The band gap of ZrS2 (single layer) as a function of share of S replaced by Se

We seek the share of S replaced by Se that brings the band gap of ZrS2 (single layer) to 1.384 eV. The tolerance is 0.030 eV. Calculations use HSE06@PBE in GPAW. We used structures relaxed with PBE. Calculations are available only at 0, 25, 50, 75 and 100 %.

The search begins at 0 %, with a result of 2.204 eV. The search began at an end of the available settings. That result exceeds the target. The next candidate is 25 %, on the only side left. It yields 1.774 eV. A straight line through the last two points meets the target near 48 %. We take 50 %, the nearest setting, which gives 1.475 eV. This moves toward the target but falls short. At 75 %, further on, the result is 1.450 eV. Still short of the target. A run further on, at 100 %, yields 1.379 eV. The result lies within the tolerance. The search ends after five runs. An interpolation between the runs places exactly 1.384 eV at about 98.2 %.